# Transverse speed of sound of crystals that contain cobalt: search for a target value

The task is to find which of 9 crystals that contain cobalt has a transverse speed of sound of 2.0 km/s, within 0.1 km/s. The transverse speed of sound is calculated for one candidate at a time with PET-OMat-S in UPET. Known values of the mean atomic mass for all candidates are given in the following table.

```
candidate    structure  mean atomic mass (u)
Fe2Co3Cu3        P-4m2                    60
Ti4Co4NiRu      P4/mmm                    59
CoNi2             C2/m                    59
CoPtB2          P2_1/m                    69
CoAg            P4/nmm                    83
FeCoNi            Pmm2                    58
Co3Ge       Cu3Au type                    62
CoNiCu2          I-4m2                    61
Co2Pd2SiGe          Pm                    72
```

Earlier results for crystals that contain cobalt show that those with a higher mean atomic mass mostly have a lower transverse speed of sound. This guides the choice of candidates.

1. The first candidate is FeCoNi. Its transverse speed of sound comes out as 2.8 km/s.
2. The result exceeds the target. The next candidate has a higher mean atomic mass: Co2Pd2SiGe (72 u), which gives 2.4 km/s.
3. Too high. Moving to a higher mean atomic mass, the next run is CoAg (mean atomic mass 83 u), with a result of 2.0 km/s.

With this result the target of 2.0 km/s is met. This is the crystal sought.